Which of 10 crystals that contain silver has a degree of spin polarisation near the Fermi level of 64 %, within 2 %? We calculate the degree of spin polarisation near the Fermi level with PBE in the unnamed plane-wave code, one candidate at a time.

We start from the mean nearest-neighbour distance of each candidate, which earlier calculations have already provided:

```
candidate          mean nearest-neighbour distance (Å)
Co9Ag (Amm2)                                    2.4499
TiAgGe (P-62m)                                  2.6295
FeAgSnSb (Pmn2_1)                               2.7056
ErAgSO (I-4m2)                                  2.4776
GdAgHgPt (F-43m)                                3.0182
Ca2AgOsO6 (Fm-3m)                               2.1274
Ni2AgAu (C2/m)                                  2.6892
Co2CuAg (P4mm)                                  2.4986
MnAg2Sn (Heusler)                               2.9013
NiAgO2 (R-3m)                                   2.0019
```

We can narrow the search with a trend seen in earlier results for crystals that contain silver: those with a larger mean nearest-neighbour distance mostly have a lower degree of spin polarisation near the Fermi level.

For NiAgO2, the first candidate, the calculated degree of spin polarisation near the Fermi level is 77 %. That is too high. Moving to a larger mean nearest-neighbour distance, we take Ca2AgOsO6, whose mean nearest-neighbour distance is 2.1274 Å. Its result is 64 %. This crystal is the one we were looking for, so the search ends after two runs.